## Adjusting the biaxial strain in the (001) plane to set the density of CsCdCl3 (cubic perovskite)

For CsCdCl3 (cubic perovskite), the aim was to find the biaxial strain in the (001) plane at which the density came to 3.813 g/cm³, to within 0.008 g/cm³. This was done by calculations with PBE+D3, using SIESTA. Only the settings 0, +1, +2 and +3 % were open to calculation.

At 0 %, the first calculation yielded 3.916 g/cm³.
The current result was too high. As stretching a crystal usually lowers its density, the setting was moved to +1 %, where the value came out at 3.863 g/cm³.
The last two runs, joined by a straight line, pointed to about +1.9 %. The next run was therefore made at +2 %, the nearest setting available, and gave 3.812 g/cm³.
This met the target: at +2 %, the value was 3.812 g/cm³, after three runs in all.